Searching zinc-doped crystals that contain nitrogen for a given substitution energy

Which of 12 zinc-doped crystals that contain nitrogen has a substitution energy of 2.78 eV, within 0.10 eV? The substitution energy is calculated with r2SCAN in the unnamed code, one candidate at a time. The table below lists the distance to the site's neighbours of every candidate, taken from earlier calculations.

| candidate | crystal structure | defect | mean distance to neighbours (Å) |
|---|---|---|---|
| Al2Ga4P5N | C2 | Zn-doped, cell of 36 atoms | 2.07 |
| Si3N4 | P31c | Zn-doped, cell of 28 atoms | 1.92 |
| WN | WC type | Zn-doped, cell of 36 atoms | 2.25 |
| AlGaB4N6 | Cm | Zn-doped, cell of 72 atoms | 1.88 |
| Sc3InN | Pm-3m | Zn-doped, cell of 35 atoms | 3.11 |
| Sc4Al2GaInN8 | P2/m | Zn-doped, cell of 32 atoms | 2.23 |
| MoN | P6_3mc | Zn-doped, cell of 48 atoms | 2.17 |
| ScAl2GaN4 | Pm | Zn-doped, cell of 32 atoms | 2.00 |
| AlBN2 | Pmc2_1 | Zn-doped, cell of 64 atoms | 1.96 |
| Al2GaInN4 | P-42m | Zn-doped, +1% biaxial strain in the (001) plane, cell of 32 atoms | 2.05 |
| NbN | NiAs type | Zn-doped, cell of 36 atoms | 2.25 |
| Sc3Ga2InN6 | Cm | Zn-doped, cell of 24 atoms | 2.22 |

The choice is guided by earlier results for zinc-doped crystals that contain nitrogen, in which a larger distance to the site's neighbours mostly comes with a lower substitution energy.

The search starts with Zn-doped Al2Ga4P5N, which gives 1.78 eV.

The result is below the target. We therefore turn to a crystal with a smaller distance to the site's neighbours, namely Zn-doped Si3N4 (1.92 Å), and obtain 6.62 eV.

The linear estimate from the last two results is a distance to the site's neighbours of about 2.04 Å. Of the crystals left, Zn-doped Al2GaInN4, at 2.05 Å, is nearest, and it gives 2.52 eV.

A straight line through the last two results puts the target at a distance to the site's neighbours of about 2.04 Å. Among the remaining candidates, Zn-doped ScAl2GaN4 comes nearest, with 2.00 Å, and gives 2.72 eV.

Its value matches the target of 2.78 eV within the tolerance, and the search stops after four runs.